## Finding the right strain along [0001] under uniaxial stress for a chosen band gap in BaSrBrN (R3m)

We want the strain along [0001] under uniaxial stress at which BaSrBrN (R3m) has a band gap of 1.49 eV, to within 0.01 eV, and we find it with PBE calculations in CP2K. The atomic positions and cell shapes come from an earlier relaxation with PBEsol. Runs are possible at -1.2, 0, +1.2 and +2.4 %, and at no other settings.

We start at 0 % and get 1.54 eV. That is too high, and a single run does not show which way to go, so the next run is at -1.2 %. It gives 1.50 eV. At -1.2 % the value is 1.50 eV, close enough to 1.49 eV. The search took two runs.